### Screening crystals with the antifluorite structure for a target maximum zone-centre phonon frequency without LO shift

The question here is which of 12 crystals with the antifluorite structure has a maximum zone-centre phonon frequency without LO shift of 209 cm⁻¹, to within 6 cm⁻¹. I calculated the maximum zone-centre phonon frequency without LO shift of the candidates one after another with PET-OMat-S, using UPET. The following table gives the previously calculated bulk modulus for each candidate.

```
candidate  bulk modulus (GPa)
Al2Pt                   132.1
Al2Cu                    95.1
Al2Co                   117.2
Mg2Ge                    51.0
Al2Au                    79.0
Mg2Sn                    37.6
Ga2Pt                    92.7
Mg2Pb                    31.8
Pd2Si                   156.8
Ir2P                    272.0
Na2S                     29.9
In2Pt                    86.5
```

For crystals with the antifluorite structure, previous results indicate that the maximum zone-centre phonon frequency without LO shift is mostly higher when the bulk modulus is higher. This guided my selection. I began with Ir2P and found a maximum zone-centre phonon frequency without LO shift of 303 cm⁻¹. The result lies above the target, which calls for a lower bulk modulus. I took Al2Pt, at 132.1 GPa, and its calculation gave 269 cm⁻¹. That is too high. Moving to a lower bulk modulus, I calculated Al2Au, whose bulk modulus is 79.0 GPa, and found 232 cm⁻¹. A linear estimate from the last two results places the target near a bulk modulus of 46.0 GPa. The nearest remaining candidate is Mg2Ge, with 51.0 GPa, which gave 249 cm⁻¹. The result for Mg2Ge moved away from the target, contrary to the rule of thumb, so the bulk modulus is evidently not all that matters. I continued the search nonetheless. With the result too high, I selected Na2S, which has a lower bulk modulus of 29.9 GPa. It yielded 190 cm⁻¹. A straight line through the last two results puts the target at a bulk modulus of about 36.7 GPa. Of the remaining candidates, Mg2Sn comes closest, at 37.6 GPa, and it gave 205 cm⁻¹. With this result inside the tolerance, I identified this crystal as the one sought.